# Tuning the transverse strain of AlGa3Sb4 (R3m) through the strain along [0001] under uniaxial stress

We ask at which strain along [0001] under uniaxial stress the transverse strain of AlGa3Sb4 (R3m) reaches 0.204 % within 0.040 %, and answer this with PBE calculations in VASP. We compute this quantity only at -2, -1, +1 and +2 %.

Starting at +2 %, we obtain a value of −0.349 %. With the current value too low, we turn to +1 %, because a crystal that is stretched in one direction usually shrinks across it. This run yields −0.178 %. Drawing a straight line through the two latest results places the target at about −1.2 %. At the nearest setting, −1 %, we find 0.224 %. The run at −1 % gives 0.224 % and meets the target of 0.204 %, after three runs in total.

We summarize all of these runs below, in the order in which they were made.

| strain (%) | transverse strain (%) |
|---|---|
| 2 | −0.349 |
| 1 | −0.178 |
| −1 | 0.224 |